Finding the thickness of a film with (0001) faces at which Sc2O3 (P-3m1) reaches the wanted ionisation energy

We want to know at which thickness of a film with (0001) faces the ionisation energy of Sc2O3 (P-3m1) comes to 7.01 eV, give or take 0.01 eV. The calculations were done with PBEsol in VASP. Keep in mind that we can run it at 5.5, 11.1, 16.6 and 22.2 Å, and at no other setting.

The first run, at 22.2 Å, gave 6.88 eV. Next comes 11.1 Å, with a result of 7.01 eV. The reason for this choice is that the first run, at an end of the available settings, gave a value that was too low, which leaves only one side open. That meets the target within the tolerance, so there was no need to go further. In all, the search used two runs.